We seek, among 11 crystals that contain osmium, a crystal whose degree of spin polarisation near the Fermi level is 91 %, to within 4 %. Candidates are calculated one after another with PBEsol in the unnamed plane-wave code. For each candidate, the volume per atom is already known from previous calculations. The table below shows these values.

| candidate | structure | volume per atom (Å³) |
|---|---|---|
| MnCoOsSi | F-43m | 11.908 |
| HoOs2Sn2 | I4/mmm | 21.105 |
| Ca2GaOsO6 | Fm-3m | 11.429 |
| HoOs2Ge2 | I4/mmm | 17.473 |
| Tl2OsBr6 | Fm-3m | 28.571 |
| SrMnOsO4 | I4mm | 12.611 |
| HoOs2Pb2 | I4/mmm | 22.401 |
| Ba2AlOsO6 | Fm-3m | 12.166 |
| Rb2OsBr6 | Fm-3m | 30.649 |
| Na2OsBr6 | Fm-3m | 28.101 |
| K2OsBr6 | Fm-3m | 29.533 |

For crystals that contain osmium, previous results link the two properties. A larger volume per atom usually comes with a higher degree of spin polarisation near the Fermi level. This guides the choice. The first candidate is HoOs2Ge2. Its degree of spin polarisation near the Fermi level comes out as 52 %. The result falls short of the target. We therefore turn to Tl2OsBr6, whose volume per atom of 28.571 Å³ is larger. Its value is 91 %. This meets the target of 91 % within the tolerance. The crystal sought has been found after two runs.